## A search over crystals of space group R-3 for a given mean nearest-neighbour distance

The task is to pick out, from 8 crystals of space group R-3, a crystal whose mean nearest-neighbour distance is 2.6382 Å within 0.0100 Å. Each candidate is calculated in turn with rVV10, using the unnamed code. Here are the candidates with their mean atomic masses, which are known in advance:

```
candidate,mean atomic mass (u)
CrI3,108
Ag2ReCl6,68
GeSbTe3,115
CdAsSe3,85
MnGeTe3,102
SiSbTe3,107
CrCl3,40
CrBr3,73
```

In earlier results for crystals of space group R-3, the ones with a higher mean atomic mass were mostly also the ones with a larger mean nearest-neighbour distance, and that guided the order of the search. The first calculation, for Ag2ReCl6, gave 2.4355 Å. That is too low, so the next candidate has a higher mean atomic mass: SiSbTe3, with 107 u. It gave 2.6381 Å. That matches the target of 2.6382 Å within the tolerance, so this is the crystal I was looking for. It took two runs to find it.